Aim: find the biaxial strain in the (110) plane at which the density of YN (rock salt) reaches 6.147 g/cm³, within 0.010 g/cm³. Calculations with LDA in SIESTA answer this. The available settings are -1.6, -0.8, 0, +0.8 and +1.6 %. No other setting can be run.

The search starts at 0 %. The result is 6.078 g/cm³.

The value is too low. We know that stretching a crystal usually lowers its density. So we move to -0.8 %. The result is 6.150 g/cm³. This is close enough. The search stops.